### Adjusting biaxial strain in the (0001) plane to reach a target density in SrMg2Sb2 (P-3m1)

For SrMg2Sb2 (P-3m1), we look for the biaxial strain in the (0001) plane that gives a density of 4.235 g/cm³ within 0.010 g/cm³. The density is calculated with PET-OMat-S+D3(BJ), using UPET. Only the following settings can be used in a run: -2, -1, 0, +1 and +2 %.

Starting at 0 %, the calculation gives 4.292 g/cm³. The next run uses +2 % and gives 4.181 g/cm³. This choice follows from two facts: the value so far is too high, and stretching a crystal usually lowers its density. A straight line through the last two runs reaches the target at about +1.0 %. The nearest available setting is +1 %, and it gives 4.237 g/cm³. The result meets the target of 4.235 g/cm³ within the tolerance. The search stops here.